Here the search runs over 15 crystals that contain oxygen. The aim is a density of 6.921 g/cm³, within 0.200 g/cm³, and each candidate is calculated separately with PBE in VASP 6.6.1.

For every candidate the mean atomic mass is already known, and the table below lists it.

| candidate | structure | mean atomic mass (u) |
|---|---|---|
| CeSO | half-Heusler | 62.73 |
| ZrSi4Sn3S2O14 | Pm | 35.33 |
| Na5Ag3O4 | I4/mmm | 41.88 |
| YAuH2O4 | Pm | 43.99 |
| MgZn2O3 | R3 | 33.84 |
| HfSnO4 | Pmn2_1 | 60.20 |
| ZnH2SeO5 | C2/c | 25.15 |
| FePb2O3 | Immm | 86.37 |
| Sr2FeOsO6 | P4/mmm | 51.73 |
| KIr4O8 | I4/m | 72.00 |
| Ba2TiO4 | I4/mmm | 55.22 |
| Si3GeO8 | P4/mmm | 23.74 |
| NbAsO5 | P4/nmm | 35.40 |
| SrCu3Ru4O12 | Im-3 | 43.73 |
| ScGa3Cu4O8 | P-3m1 | 39.77 |

In earlier results for crystals that contain oxygen, the crystals whose mean atomic mass is higher mostly have a density that is higher. This trend guides the choice. Starting with YAuH2O4, we find a density of 6.559 g/cm³. This is too low, so the next candidate should have a higher mean atomic mass: Sr2FeOsO6, with a mean atomic mass of 51.73 u. It gives 6.915 g/cm³. This crystal satisfies the search, which ends here after two runs.